Aim of this series: pick out, from 14 crystals that contain gallium, a crystal with a Fermi velocity of 10.8 ×10⁵ m/s within 0.4 ×10⁵ m/s, calculating one candidate at a time with WC in SIESTA. Values of volume per atom from earlier calculations, one per candidate:

| candidate | volume per atom (Å³) |
|---|---|
| GaIn2 (CdI2 type) | 23.9 |
| GaFe3 (Cu3Au type) | 11.8 |
| GaCuO2 (R3m) | 12.0 |
| Ga2Cu (CdI2 type) | 14.9 |
| TiGa (P4/mmm) | 15.3 |
| Ga2Au (antifluorite) | 19.3 |
| GaAgO2 (P3m1) | 13.4 |
| GaP (rock salt) | 16.8 |
| Ga2TeS (P4/mmm) | 21.8 |
| Ga2Pt (antifluorite) | 17.7 |
| GaSn (NiAs type) | 24.1 |
| GaAuPdSb (P3m1) | 19.9 |
| GaSi (I-4m2) | 16.9 |
| GaTe (rock salt) | 25.2 |

Guide for the choice: in earlier results for crystals that contain gallium, those with a larger volume per atom mostly also had a higher Fermi velocity.

1. Run 1 was on TiGa. The Fermi velocity came to 4.2 ×10⁵ m/s.
2. Since the value was too low, the next candidate needed a larger volume per atom. Ga2TeS, at 21.8 Å³, was run and gave 9.0 ×10⁵ m/s.
3. The last two results, joined by a straight line, placed the target near a volume per atom of 24.2 Å³. The nearest candidate left, GaSn at 24.1 Å³, was run next and gave 11.1 ×10⁵ m/s.

That matched the target of 10.8 ×10⁵ m/s within the tolerance, and the search among crystals stopped here.